The task is to locate the biaxial strain in the (001) plane for which the band gap of SnF4 (I4/mmm) equals 5.586 eV, with a tolerance of 0.004 eV. All runs use HSE06@PBE in GPAW. Before these calculations, all structures had been relaxed using r2SCAN+D3(BJ). Because the runs were restricted to -1.6, -0.8, 0, +0.8 and +1.6 %, intermediate settings are not considered here.

A first calculation is made at 0 % and gives 5.532 eV. The value is too low. Since one run alone does not indicate the direction, a second calculation follows at +0.8 %, yielding 5.502 eV.

The last two runs, joined by a straight line, point to roughly −1.44 %. Since −1.6 % is the nearest setting available, it is calculated next and gives 5.586 eV. That value is acceptable, and the search is complete.